**Finding the biaxial strain in the (001) plane that gives Cu (fcc) the wanted mean nearest-neighbour distance**

The question here is at which biaxial strain in the (001) plane the mean nearest-neighbour distance of Cu (fcc) reaches 2.504 Å, within 0.003 Å. I answer it with calculations using PBEsol in VASP. The setup allows runs at -2.4, -1.6, -0.8 and 0 %, with no settings in between or beyond these.

The first run, at 0 %, gives 2.523 Å.

So far the result is too high. It is known that stretching a crystal usually moves its atoms apart. That points to −1.6 % as the next setting, and it gives 2.483 Å.

From the last two runs, a linear estimate gives −0.76 %. The closest setting available is −0.8 %, and it gives 2.503 Å.

This lies within the tolerance of the target, so the search ends here.